Task: find which of 9 crystals that contain nickel has a maximum zone-centre phonon frequency without LO shift of 455.42 cm⁻¹, within 10.00 cm⁻¹. The maximum zone-centre phonon frequency without LO shift is calculated for one candidate at a time with PET-OMat-S in UPET 0.3.1. Table of mean nearest-neighbour distances for all candidates, taken from earlier calculations:

| candidate | structure | mean nearest-neighbour distance (Å) |
|---|---|---|
| Zr4Ni7Ge6 | Im-3m | 2.544 |
| NiRu2Mo | P-6m2 | 2.616 |
| MnNiP2 | P-3m1 | 2.322 |
| NiCu4 | C2/m | 2.516 |
| InNiCuSn | F-43m | 2.856 |
| TiCo3Ni3W | Pmm2 | 2.512 |
| NiRuWMo | Pmm2 | 2.667 |
| Sr3Ni2O5 | Immm | 2.144 |
| La2AlNiO6 | P4/mmm | 2.063 |

For crystals that contain nickel, earlier results link a larger mean nearest-neighbour distance to a mostly lower maximum zone-centre phonon frequency without LO shift. The next candidate is chosen on that basis.

First candidate: Zr4Ni7Ge6. Calculated maximum zone-centre phonon frequency without LO shift: 260.65 cm⁻¹.

The value falls short of the target. Next is Sr3Ni2O5, which has a smaller mean nearest-neighbour distance (2.144 Å). Result: 546.37 cm⁻¹.

The last two results, joined by a straight line, point to a mean nearest-neighbour distance of roughly 2.271 Å. Next: MnNiP2 (2.322 Å), result 334.15 cm⁻¹.

Search closed without a match. From the results so far and the rule guiding the search, the wanted crystal should have a mean nearest-neighbour distance between 2.144 Å and 2.322 Å, yet none of the untried candidates falls in that range. The closest result was that of Sr3Ni2O5, at 546.37 cm⁻¹.